Controlling the lattice parameter c of Cd2AsCl (R-3m) by pressure

The question is at which pressure the lattice parameter c of Cd2AsCl (R-3m) reaches 19.186 Å, within 0.050 Å. Calculations with PBE in GPAW 26.7.0 answer it. Calculations are available only at 0, 2, 4 and 6 GPa, so the answer must be chosen from these settings.

Starting at 0 GPa gives 19.841 Å. The value so far is too high. Since pressure usually shortens the lattice parameters, the next run uses 4 GPa, which gives 19.168 Å. This meets the target of 19.186 Å within the tolerance, and no further runs are needed. Interpolating between the calculated settings, 19.186 Å itself corresponds to roughly 3.89 GPa.